### Adjusting biaxial strain in its plane to set the electron affinity of GeSnI4 (single layer)

The aim is to find the biaxial strain in its plane at which the electron affinity of GeSnI4 (single layer) equals 3.841 eV to within 0.020 eV. Calculations were performed with PBE+D3(BJ) in VASP. Structural relaxation was carried out beforehand with PBE. Within this data set, the setting takes the values -1.5, -0.75, 0, +0.75 and +1.5 % only.

The initial calculation at +1.5 % yields 4.109 eV. A value that is too high at the very end of the range leaves only the settings on one side to be tried, and the search accordingly moved to 0 %, where the result was 3.967 eV. From a straight line through the previous two runs, the target is expected at about -1.33 %. The next run was therefore made at -1.5 % and gives 3.814 eV. The runs at -1.5 % and 0 % lie on either side of the target. The intermediate setting -0.75 % gives 3.892 eV. The target of 3.841 eV lies between the results for the neighbouring settings -1.5 % and -0.75 %, but neither is within the tolerance. The closest is -1.5 %, with 3.814 eV. Linear interpolation between the two results reaches the target at about -1.24 %.